Which of 15 cadmium-doped crystals has a substitution energy of 0.585 eV, within 0.100 eV? The substitution energy is calculated with SevenNet-0 in SevenNet 0.13.0, one candidate at a time. For each candidate, the distance to the site's neighbours is known from earlier calculations:

| candidate | crystal structure | defect | mean distance to neighbours (Å) |
|---|---|---|---|
| LiZnSb | Pmmn | Cd-doped, +0.5% biaxial strain in the (100) plane, cell of 24 atoms | 3.1297 |
| AlGaInN3 | P3m1 | Cd-doped, cell of 36 atoms | 2.1879 |
| Cr2AlB2 | Cmmm | Cd-doped, +1% biaxial strain in the (100) plane, cell of 25 atoms | 2.3467 |
| GaAl3As4 | P-3m1 | Cd-doped, cell of 32 atoms | 2.8150 |
| AlAgS2 | P3m1 | Cd-doped, cell of 36 atoms | 2.6621 |
| Ca3InO | Pm-3m | Cd-doped, cell of 35 atoms | 2.8468 |
| AlIn2Sb2As | P3m1 | Cd-doped, cell of 24 atoms | 2.7804 |
| InGaZnO4 | R3m | Cd-doped, cell of 28 atoms | 2.1851 |
| Ga2In2SeS3 | Pm | Cd-doped, cell of 32 atoms | 2.6453 |
| Mg6AlSn | P-6m2 | Cd-doped, cell of 24 atoms | 3.1394 |
| GaInSbP | P3m1 | Cd-doped, cell of 36 atoms | 2.7105 |
| AlGaIn2N4 | P3m1 | Cd-doped, cell of 32 atoms | 2.2530 |
| InN | wurtzite | Cd-doped, cell of 36 atoms | 2.2706 |
| ScAlIn2N4 | P2/m | Cd-doped, −1% biaxial strain in the (001) plane, cell of 32 atoms | 2.3498 |
| Li3Bi | Fm-3m | Cd-doped, cell of 32 atoms | 3.0408 |

For cadmium-doped crystals, earlier results link a larger distance to the site's neighbours to lower values of substitution energy in most cases, which guides the choice of candidate.

1. The first candidate is Cd-doped Ga2In2SeS3, with a substitution energy of 0.431 eV.
2. Too low. Moving to a smaller distance to the site's neighbours, the next candidate is Cd-doped ScAlIn2N4 (2.3498 Å), which yields 0.543 eV.

This crystal is the one looked for, found after two runs.